We want the lattice parameter a of SiC (zinc blende) to come to 4.9789 Å, give or take 0.1000 Å, and we look for the share of C replaced by Ge that does this. Each run is a PBE calculation in Quantum ESPRESSO 7.5. Only 0, 25, 75 and 100 % can be chosen as settings for a run.

The starting run at 100 % comes out at 5.6012 Å. The first run used a setting at one end of the range, and its value came out too high. That leaves only settings on one side, so the next run uses 75 %, which gives 5.2868 Å. Right direction, not yet far enough. Going on to 0 % gives 4.3792 Å. The target is bracketed by 0 % and 75 %. A run at 25 %, between the two, gives 4.6870 Å. The settings 25 % and 75 % are neighbours, and 4.9789 Å lies between their results. Since neither is close enough, we report 25 % as the nearest, with 4.6870 Å. A straight line between the two results would give 4.9789 Å at about 49 %.